**Search among crystals of three elements for a specified elastic constant C33**

A crystal with an elastic constant C33 of 247.7 GPa, within a tolerance of 9.0 GPa, is sought among 8 crystals of three elements. Calculations are performed one crystal at a time, with PET-OMAD-S in UPET. The mean nearest-neighbour distance of each candidate is known from earlier calculations and is listed below.

| candidate | mean nearest-neighbour distance (Å) |
|---|---|
| Pb2HN (R-3m) | 2.55 |
| HfBeSi (P6_3/mmc) | 2.34 |
| Zn3CuAg (P3m1) | 2.48 |
| ScNbC2 (R-3m) | 2.24 |
| TaBiS2 (R-3m) | 2.67 |
| GaIr2Sn (P-6m2) | 2.59 |
| Ca4CCl4 (I4/mmm) | 2.69 |
| Ta2Pt6Si (P-6) | 2.61 |

For crystals of three elements, earlier results indicate that the elastic constant C33 is mostly lower where the mean nearest-neighbour distance is larger. The candidates are chosen on this basis.

A first calculation for TaBiS2 gave an elastic constant C33 of 96.9 GPa. Being below the target, the result points to a smaller mean nearest-neighbour distance. For Zn3CuAg (mean nearest-neighbour distance 2.48 Å), the calculation gave 188.6 GPa. A linear estimate from the last two points places the target near a mean nearest-neighbour distance of 2.36 Å. The closest remaining candidate is HfBeSi, at 2.34 Å, which yielded 248.8 GPa. The result lies within the tolerance, and the crystal is taken as the one that was looked for.